The question is at which strain along [100] under uniaxial stress the density of Co2SiGe (P2_1) equals 8.152 g/cm³, to within 0.005 g/cm³. It is answered by MACE-MPA-0+D3(BJ) calculations carried out in MACE 0.3.16. Runs are available only at the following settings: -1.5, -0.75, 0, +0.75 and +1.5 %.

Starting at 0 %, the result is 8.106 g/cm³. The current result is too low. It is known that stretching a crystal usually lowers its density. Accordingly, −1.5 % is chosen next. Result: 8.153 g/cm³. This is within the tolerance, and the search ends.